# Volume per atom of GeSnSe4 (P-3m1) as a function of biaxial strain in the (0001) plane

At which biaxial strain in the (0001) plane does GeSnSe4 (P-3m1) reach a volume per atom of 25.1 Å³, to within 0.1 Å³? This is settled by r2SCAN+D3(BJ) calculations run in VASP. Of all possible settings, only -1, 0, +1 and +2 % can be used in a run.

A first run is made at 0 % and gives 24.5 Å³.

Current result is too low, and stretching a crystal usually gives it more volume. That points to +2 %, which comes out at 25.1 Å³.

Close enough to 25.1 Å³. Done after two runs.